Task: find the pressure at which TiNbW2C4 (Pmm2) has a lattice parameter b of 5.5829 Å, give or take 0.0040 Å. Each run uses SevenNet-l3i5 in SevenNet 0.13.0. The available settings are 0, 5, 10 and 15 GPa. No others can be run.

The first run is at 5 GPa. It gives 5.6076 Å.

The result so far is too high. Physics gives a guide here: pressure usually shortens the lattice parameters. Following it, we choose 10 GPa and obtain 5.5802 Å.

That lies within the tolerance. The search is complete after two runs.

For a more precise answer, interpolate between the runs. Exactly 5.5829 Å corresponds to about 9.51 GPa.